We look among 10 crystals that contain phosphorus for one whose maximum zone-centre phonon frequency without LO shift is 413.6 cm⁻¹, to within 20.0 cm⁻¹. Each candidate is calculated separately with PET-OMAD-S in UPET.

Earlier calculations give the mean nearest-neighbour distance for each candidate, as follows.

```
candidate          mean nearest-neighbour distance (Å)
GaInP2 (P-4m2)                                   2.417
AlGa2As2P (Imm2)                                 2.391
Ag2PbAsP (P4mm)                                  2.692
B2PN (Pmn2_1)                                    1.672
Al6PN5 (P31m)                                    1.931
Ca2Mg4Bi3P (P3m1)                                2.856
Al2Ga3InP6 (Cm)                                  2.369
In4SbAs2P (I-42m)                                2.609
SrRu2P2 (I4/mmm)                                 2.498
Ca2PBr (R-3m)                                    2.889
```

Among crystals that contain phosphorus, a larger mean nearest-neighbour distance has mostly gone with a lower maximum zone-centre phonon frequency without LO shift in earlier results, so the search uses that.

B2PN first. Its maximum zone-centre phonon frequency without LO shift is 995.3 cm⁻¹. Since that is too high, we pick a crystal with a larger mean nearest-neighbour distance, namely In4SbAs2P at 2.609 Å. It gives 306.8 cm⁻¹. Linear estimate from the last two results: a mean nearest-neighbour distance of about 2.464 Å. The closest remaining candidate is SrRu2P2 (2.498 Å). Result: 379.9 cm⁻¹. The last two results, on a straight line, point to a mean nearest-neighbour distance of about 2.447 Å. GaInP2 is closest with 2.417 Å and gives 329.6 cm⁻¹. The rule of thumb fails for GaInP2: its result moves away from the target. The mean nearest-neighbour distance is not the whole story, and we keep going. Since that is too low, we pick a crystal with a smaller mean nearest-neighbour distance, namely Al2Ga3InP6 at 2.369 Å. It gives 431.6 cm⁻¹. That settles it. This crystal is the one looked for.